The aim is to find the strain along [1-100] under uniaxial stress at which the minimum direct gap of Al2Se3 (P-3m1) reaches 1.810 eV, to within 0.006 eV. This is determined from calculations with HSE06@PBE in GPAW. Structural relaxation was carried out separately, with PBE+D3(BJ), before these values were calculated. Runs can be carried out at 0, +0.8, +1.6 and +2.4 %, and nowhere in between.

At +2.4 %, the first calculation gives 1.771 eV. A value below the target from the first run, taken at an end of the range, leaves only one direction open. Next in that direction is +0.8 %, with a result of 1.855 eV. A straight line through the last two runs reaches the target at about +1.66 %. The nearest available setting is +1.6 %, which gives 1.812 eV. That is close enough to the target of 1.810 eV, and the search stops after three runs.